**Finding the strain along [1-100] under uniaxial stress that gives GaSe (P6_3/mmc) the wanted band gap**

We want to find the strain along [1-100] under uniaxial stress at which GaSe (P6_3/mmc) has a band gap of 0.72 eV, within 0.01 eV. The runs are done with LDA in CP2K. Keep in mind that calculations are available only at -1.5, -0.75, 0, +0.75 and +1.5 %, so the answer has to be one of these settings.

At 0 %, the first calculation yields 0.80 eV. This is too high, and one run does not tell us which way to go. A second run at +0.75 % gives 0.72 eV. With 0.72 eV at +0.75 %, we are within the tolerance, so the search ends here.